Si3SnO8 (Fmm2): lattice parameter c against pressure

Question: at which pressure does the lattice parameter c of Si3SnO8 (Fmm2) reach 13.6272 Å, within 0.0200 Å? Calculations with SevenNet-l3i5 in SevenNet 0.13.0 answer it. Calculations can be done at 0, 1, 2, 3 and 4 GPa and at no other settings.

At 2 GPa, the first run gives 13.5333 Å. Because pressure usually shortens the lattice parameters, a value that is too low points to 0 GPa as the next setting. It gives 13.7219 Å. From the last two runs, a straight line points to about 1.0 GPa. Running at the nearest setting, 1 GPa, gives 13.6330 Å. This is within tolerance of the target, so the search ends.